To find the biaxial strain in the (11-20) plane that brings the volume per atom of YRu3Si2 (P6/mmm) to 15.278 Å³ (within 0.010 Å³), I ran a series of LDA calculations in SIESTA 5.4.2. I can only run the calculations at -1.5, -1, -0.5 and 0 %, so the answer has to come from one of those settings.

First I tried 0 %. That gives 15.525 Å³.

The current value is too high. I went to -1 % because stretching a crystal usually gives it more volume, and that run returned 15.364 Å³.

A straight line through the last two runs reaches the target at about -1.53 %. The nearest setting I can use is -1.5 %, which gives 15.284 Å³.

That is within the tolerance, so I stopped there.